**Setting the minimum direct gap of ZnTe (wurtzite): a search over strain along [0001] under uniaxial stress**

ZnTe (wurtzite): the strain along [0001] under uniaxial stress is sought at which the minimum direct gap equals 1.26 eV within 0.01 eV. Runs use PBEsol in GPAW. Runs are available only at 0, +0.8, +1.6 and +2.4 %.

The search begins at 0 %, with a result of 1.31 eV.
Run one sat at the edge of the available settings and came out too high. With one side left to search, +1.6 % is next. Result: 1.20 eV.
The last two runs, joined by a straight line, put the target near +0.73 %. The run at +0.8 %, the closest setting available, gives 1.26 eV.
The result lies within tolerance. Total: three runs.